We ask at which strain along [001] under uniaxial stress the minimum direct gap of LaAlO3 (I4/mcm) reaches 3.364 eV, within 0.010 eV, and answer this with PBEsol calculations in VASP. The geometries used throughout were relaxed beforehand with PBE, a different method from the one used for the properties. Runs are available at -1, 0, +1 and +2 % and at no other settings.

Our first calculation was done at −1 %. It yields 3.655 eV. Because the first run was already at a limit of the range and came out too high, the remaining choices all fall on one side. 0 % was next in line and produced 3.557 eV. A straight line through the last two runs reaches the target at about +2.0 %. The nearest available setting is +2 %, which gives 3.370 eV. This meets the target of 3.364 eV within the tolerance, which concludes the search.